Among 13 crystals that contain gallium, one is sought whose band gap equals 0.851 eV to within 0.050 eV. Candidates are calculated in turn with LDA, using SIESTA. For each of the candidates, the mean nearest-neighbour distance is already known from previous calculations and is shown below.

```
candidate       structure  mean nearest-neighbour distance (Å)
LiGa2Ru           Heusler                                2.575
Al2Ga2As3P             Pm                                2.401
NaGaTeSe            P-6m2                                2.624
GaInBi2               R3m                                2.771
GaAgTe2             I-42d                                2.647
Ga2In2TeSe3          P3m1                                2.585
GaB2Sb3              P3m1                                2.344
Al2Ga2In4Se5S3         Pm                                2.453
AlGaIn2P4             R3m                                2.411
GaAlAs2             I-42d                                2.443
Ga3InAs2P2             Cm                                2.394
Ga3AlAs4               Cm                                2.441
Al3GaSb3As             Cm                                2.554
```

The choice follows a trend seen in earlier results for crystals that contain gallium, in which a larger mean nearest-neighbour distance mostly goes with a smaller band gap.

Starting with GaAgTe2, one obtains a band gap of 0.272 eV. Since the value is too low, Al2Ga2In4Se5S3 is calculated next, its mean nearest-neighbour distance (2.453 Å) being smaller. The result is 0.802 eV. This crystal is the one sought, and the search concludes after two runs.